The aim is to identify the biaxial strain in the (0001) plane for which the strain normal to the plane of TiTaC2 (R-3m) equals 2.2 % to within 0.2 %. This is addressed by calculations with UPET at the PET-OMat-S level. Runs are possible at -3, -1.5, +1.5 and +3 % only, and no other settings were considered.

The search is started at +1.5 %, which yields -1.0 %. Because a crystal that is stretched in a plane usually gets thinner across it, and the current value is too low, the search was moved to -3 %. There, 2.1 % was obtained. The result therefore agrees with the target of 2.2 % within the tolerance, so no further runs were made. In total, two runs were required.